### Results of the density search over crystals that contain oxygen

Which of the 10 crystals that contain oxygen has a density of 9.49 g/cm³, give or take 0.20 g/cm³? I checked one candidate at a time with r2SCAN+D4 calculations in the unnamed plane-wave code. Here are the known values of the mean atomic mass for all the candidates.

```
candidate	structure	mean atomic mass (u)
Ca2ZnO3	P-3m1	32.26
Mg2ZnO3	P-3m1	27.00
In2O3	P-3m1	55.53
Bi8TeSe3O8	C2/m	108.22
LiAgBi2O6	R3	62.88
LaClO	P4/nmm	63.45
Sr3SiO	Pnma	61.39
GaCuO2	R-3m	41.32
BiSbAs2O8	Pm	50.71
Te2H3C4NO	P-1	30.57
```

Earlier results for crystals that contain oxygen show that those with a higher mean atomic mass mostly have a higher density as well, so I used that to guide the choice. Ca2ZnO3 came first and gave 4.41 g/cm³. With the result too low, Bi8TeSe3O8 came next because of its higher mean atomic mass (108.22 u). It gave 9.54 g/cm³. That matches the target of 9.49 g/cm³, so the search among the crystals ended here after two runs.